### Selection of crystals of space group Cm that contain oxygen by density

The aim is to identify, among 13 crystals of space group Cm that contain oxygen, a crystal whose density is 4.0 g/cm³ within 0.1 g/cm³. Calculations with MACE-MPA-0 in MACE are performed on one candidate at a time.

The mean atomic mass of each candidate is already known and is listed in the following table.

```
candidate	mean atomic mass (u)
Ga2SiGeO7	32.01
HfIn2GeO7	53.89
LaY3Si6N8O6	32.59
GdGa3O6	46.24
LaY2Sc3O9	39.71
LaLuY2O6	58.77
Mg2ZnCd3O6	45.60
Lu2ScNbO7	54.53
FeRuBi2O6	67.09
Al3GaO6	24.67
MgZn2HgO4	52.46
HfAl4Si2GeO14	29.05
Sc2TaNbO8	40.98
```

For crystals of space group Cm that contain oxygen, the mean atomic mass and the density have been found to rise together in most cases, which informs the selection of the next candidate.

The initial candidate, FeRuBi2O6, gives a value of 8.2 g/cm³. This result is too high, so a crystal with a lower mean atomic mass is taken next: Al3GaO6, whose mean atomic mass is 24.67 u. It gives 4.1 g/cm³. With this value the search is complete, as this crystal meets the requirement.